Searching point defects in crystals that contain gallium for a crystal with a target change in volume per atom

Goal: a change in volume per atom of 1.984 % (tolerance 0.080 %) among 9 point defects in crystals that contain gallium. Method: PBEsol in GPAW, one candidate per run. The table below gives the distance to the site's neighbours of each candidate, taken from earlier calculations.

| candidate | crystal structure | defect | mean distance to neighbours (Å) |
|---|---|---|---|
| MgGaAu | P-62m | 16.7% In | 2.8551 |
| AlGa5SbAs5 | P3m1 | 20% Ge | 2.4880 |
| Ga2Cu | P4/mmm | 12.5% Pt, −0.75% biaxial strain in the (001) plane | 2.6843 |
| AlGa2As3 | P3m1 | Si-doped, cell of 36 atoms | 2.4248 |
| AlGaAu | R-3m | Ag-doped, cell of 24 atoms | 2.6151 |
| Al4Ga4SbAs7 | Pm | Sn-doped, cell of 32 atoms | 2.6419 |
| AlGa4InAs6 | P3m1 | 4.17% S | 2.5115 |
| MnGa4 | Im-3m | Ge-doped, cell of 30 atoms | 2.3574 |
| GaIn4As5 | R3m | Te-doped, cell of 40 atoms | 2.8014 |

Among point defects in crystals that contain gallium, earlier results indicate that a larger distance to the site's neighbours usually comes with a larger change in volume per atom. This tells me which candidate to try. Starting candidate: Si-doped AlGa2As3, result 0.395 %. Since the value falls short of the target, I took Sn-doped Al4Ga4SbAs7, whose distance to the site's neighbours is larger at 2.6419 Å. The result was 2.001 %. This is the crystal the search was meant to find, and no further candidates need checking.